The task is to find the pressure at which ZrTiO4 (P-4m2) has a minimum direct gap of 2.876 eV, within 0.005 eV. Calculations with PBE+U, run in ABINIT 10.8.3, provide the answer. Before these calculations, the crystal structures were relaxed with PBEsol. The available runs cover 0, 3, 6 and 12 GPa and nothing in between.

A first run at 0 GPa returns 2.867 eV.
With the first run at an extreme setting already falling short, the search can move in one direction only. It continues with 3 GPa and obtains 2.891 eV.
No setting reaches the target of 2.876 eV. It lies between the results for the neighbouring settings 0 GPa and 3 GPa, but neither is within the tolerance. The closer of the two is 0 GPa, with 2.867 eV, and a straight line between the two results meets the target at about 1.1 GPa.